This section searches 10 crystals of space group I4mm for one whose density is 2.9 g/cm³, within 0.2 g/cm³. Each candidate is calculated in turn with r2SCAN in the unnamed code. The candidates are listed below together with their known mean atomic masses.

```
candidate      mean atomic mass (u)
Zr3HfSi4Se2S2                  65.5
WSiC                           74.6
ZrHfTiN3                       59.9
KNa2CuO2                       30.1
YBiTeO2                        91.5
Zr4Ti4Cu3Ag                    71.2
ZrTiPb2O6                      64.9
ZrHfSiN3                       56.6
ZrTiN2O                        36.6
MnAlRe                         89.4
```

For crystals of space group I4mm, earlier results indicate that the mean atomic mass and the density tend to rise together: a higher mean atomic mass mostly means a higher density. The choice of candidates follows this. The search starts with ZrHfTiN3, which gives a density of 8.9 g/cm³. The result lies above the target. The next candidate therefore has a lower mean atomic mass: KNa2CuO2, at 30.1 u, which gives 3.0 g/cm³. With a value of 3.0 g/cm³, KNa2CuO2 meets the target of 2.9 g/cm³, after two runs in total.